Which pressure gives TaVO5 (P2_1/m) a minimum direct gap of 2.114 eV, within 0.008 eV? Runs with r2SCAN in VASP 6.6.1 settle it. The available settings are 0, 5, 10 and 20 GPa, and no others.

Starting point: 0 GPa, giving 2.037 eV.

With the starting setting at one end of the range giving too low a value, all remaining candidates lie on one side. Running 10 GPa gives 2.116 eV.

That meets the target 2.114 eV within the tolerance. Search complete after two runs.